**Setting the basal-plane lattice thermal conductivity at 300 K of CaMg2Sb2 (P-3m1) by adjustment of the pressure**

We seek the pressure at which CaMg2Sb2 (P-3m1) attains a basal-plane lattice thermal conductivity at 300 K of 6.92 W/(m K), within 0.10 W/(m K), using PBEsol calculations in VASP 6.6.1. Calculations are, however, available only at 0, 1, 2 and 3 GPa, so the answer must be drawn from these settings alone.

A first calculation at 0 GPa produces 4.93 W/(m K). 1 GPa is taken next, because the first run, made at the outermost setting, returned a value that was too low and so left only one direction open. The value at 1 GPa is 5.64 W/(m K). On a linear estimate, the target should be met at approximately 2.8 GPa. The closest setting on offer is 3 GPa, and there the result is 6.92 W/(m K). As this is within the tolerance of the target, the search is complete, having required three runs in all.